**How the biaxial strain in the (111) plane controls the volume per atom of AlCo (CsCl type)**

Calculations with LDA in CP2K 2026.2 are used to find a biaxial strain in the (111) plane for AlCo (CsCl type). At that setting, the volume per atom should equal 11.234 Å³ within 0.020 Å³. Runs are possible at 0, +0.75, +1.5 and +2.25 %, and at no other setting.

The first run, at 0 %, gives 10.837 Å³. The current value is too low. We recall that stretching a crystal usually gives it more volume. This points to +1.5 % as the next setting, and the calculation gives 11.093 Å³.

A straight line through the two latest results suggests about +2.33 %. Since +2.25 % is the nearest setting, we run there. It gives 11.225 Å³. The result is close enough to 11.234 Å³. The search is complete after three runs.